The biaxial strain in the (010) plane required for a chosen mean nearest-neighbour distance in VSiGe (F222)

At which biaxial strain in the (010) plane does the mean nearest-neighbour distance of VSiGe (F222) come to 2.59 Å, to within 0.01 Å? We answer this question with PBE calculations in GPAW. The search is restricted to the settings at which runs can be performed, namely 0, +0.8, +1.6 and +2.4 %.

The calculation at 0 %, our starting point, gives 2.53 Å. We know from physics that stretching a crystal usually moves its atoms apart. With the present value too low, the appropriate next setting is +0.8 %, and the calculation there gives 2.55 Å. A straight line through the last two runs reaches the target at about +2.40 %. The nearest available setting is +2.4 %, which gives 2.59 Å. This agrees with the target within the tolerance, and the search concludes.